This search looks for the share of Rh replaced by Ni that gives Rh3Te4 (C2/m) a formation energy of -0.420 eV/atom, with a tolerance of 0.009 eV/atom. All runs use MACE-MPA-0 in MACE 0.3.16. The available settings are limited to 0, 33.3, 66.7 and 100 %.

A first calculation at 100 % yields -0.235 eV/atom.

With the extreme setting, the first result was too high. The search therefore continued on the one remaining side with 33.3 %, which gave -0.362 eV/atom.

A linear estimate points to roughly 3 %, so the next run is at the nearest setting, 0 %. It gives -0.424 eV/atom.

The value is close enough to the target, so no further run is needed. The search took three runs.